We seek the biaxial strain in the (0001) plane that brings the mean nearest-neighbour distance of IrSn (NiAs type) to 2.7020 Å. The tolerance is 0.0020 Å. Calculations use PBEsol in the unnamed plane-wave code. Calculations are available only at -1.6, -0.8, 0, +0.8 and +1.6 %.

Run one uses 0 % and gives 2.6903 Å. The current result is too low. It is known that stretching a crystal usually moves its atoms apart. The search therefore moves to +0.8 %, which gives 2.7012 Å. The tolerance is met, and the search ends here.